Objective: identify which of 12 crystals that contain hafnium has an effective hole mass of 0.8 mₑ, within 0.1 mₑ. The effective hole mass is calculated for one candidate at a time with PBE+D3(BJ) in GPAW. The band gap of each candidate, known from earlier calculations, is listed below.

| candidate | band gap (eV) |
|---|---|
| Hf3TeS5 (R3) | 0.59 |
| HfI2F2 (Cmmm) | 1.42 |
| HfTiAs2Br2 (Pm) | 0.94 |
| HfSeS (P2_1/m) | 0.53 |
| Hf2Sn2SeS7 (P3m1) | 0.51 |
| ZrHfSi2O8 (Amm2) | 2.78 |
| HfSnS4 (P-3m1) | 0.90 |
| HfPt2SnS8 (C2/m) | 0.54 |
| ZrHf2S6 (P-3m1) | 0.74 |
| ZrHfSe2S2 (Cm) | 0.45 |
| ZrHf2Se4S2 (Cm) | 0.38 |
| HfSn4Se2S8 (P3m1) | 0.61 |

Earlier results for crystals that contain hafnium show that those with a larger band gap mostly have a larger effective hole mass. This guides the choice of candidates.

For ZrHf2Se4S2, the first crystal calculated, the effective hole mass comes out as 0.3 mₑ.

Since the value falls short of the target, the search moves to a larger band gap. HfI2F2, at 1.42 eV, gives 0.8 mₑ.

The search is complete: the crystal sought has been identified after two runs.